At which pressure does the density of In12CuAg2Au (Pmm2) come to 8.129 g/cm³, within 0.030 g/cm³? I settle this with r2SCAN calculations in GPAW 26.7.0. I can run the calculations only at the following settings: 0, 0.5, 1 and 2 GPa.

I start at 0 GPa. The result is 7.929 g/cm³.

The last run left the value too low. Given that pressure raises the density, the next setting should be 1 GPa. With it I get 8.074 g/cm³.

I continue further in the same direction, to 2 GPa. The result is 8.209 g/cm³.

Result of the search: no setting qualifies. The target of 8.129 g/cm³ sits between the values from 1 GPa and 2 GPa, two neighbouring settings, and both miss the tolerance. The best I have is 1 GPa, at 8.074 g/cm³. A straight line through both results crosses 8.129 g/cm³ at about 1.41 GPa.